Finding the pressure that sets the volume per atom of GaAl3N4 (P-4m2)

Worked exercise: using r2SCAN in VASP 6.6.1, determine the pressure for which the volume per atom of GaAl3N4 (P-4m2) equals 10.68 Å³ to within 0.04 Å³. We are restricted to the settings 0, 5, 10, 15 and 20 GPa, since runs are possible at these and at no others.

A first calculation at 20 GPa yields 9.82 Å³. Our value is too low at this stage. Since pressure lowers the volume per atom, the next setting to try is 15 GPa, and it gives 10.00 Å³.

A linear estimate from the last two runs puts the target at roughly −3.9 GPa. The nearest setting we can use is 0 GPa, and there the result is 10.66 Å³. This lies within the tolerance, so we are finished after three runs.

Collecting the runs together in the order in which they were made gives the following table.

| pressure (GPa) | volume per atom (Å³) |
|---|---|
| 20 | 9.82 |
| 15 | 10.00 |
| 0 | 10.66 |